Adjusting the band gap of Ba2TiSnO6 (P4/mmm) by varying the biaxial strain in the (001) plane

Target: a band gap of 1.70 eV for Ba2TiSnO6 (P4/mmm), within 0.01 eV, reached by adjusting the biaxial strain in the (001) plane. Method: PBE, in CP2K. The structures used here had been relaxed beforehand with a different method, PBEsol. We can perform runs at -1.2, 0, +1.2 and +2.4 %, but at no other settings.

A first calculation at 0 % returns 1.84 eV.

The value is too high so far. To learn how it responds, the next run is at −1.2 %, giving 1.86 eV.

This went the wrong way. A run on the opposite side, at +1.2 %, gives 1.80 eV.

The last step went the right way but not far enough, so the next run is at +2.4 %, further on. It gives 1.69 eV.

The result lies close enough to the target of 1.70 eV, and the search stops after four runs.

Interpolation between the calculated points suggests that 1.70 eV is met exactly at about +2.29 %.